Using PBE in Quantum ESPRESSO 7.5, we look for the biaxial strain in the (001) plane at which MnO2 (P4_2nm) reaches a density of 4.957 g/cm³, allowing a deviation of 0.020 g/cm³. We cannot choose the setting freely, because runs are possible only at -1.5, 0, +1.5 and +3 %.

The first run, at 0 %, gives 5.107 g/cm³.

Our current result is too high. We know from physics that stretching a crystal usually lowers its density. This points to +3 % as the next setting, and the calculation gives 4.916 g/cm³.

The target thus lies between the results at 0 % and +3 %, so the next run is at +1.5 %, between the two. It gives 5.011 g/cm³.

The settings +1.5 % and +3 % are neighbours in the available range, and the target of 4.957 g/cm³ lies between their results, yet neither result falls within the tolerance. The closer of the two is +3 %, with 4.916 g/cm³. A straight line between the two results reaches the target at about +2.4 %.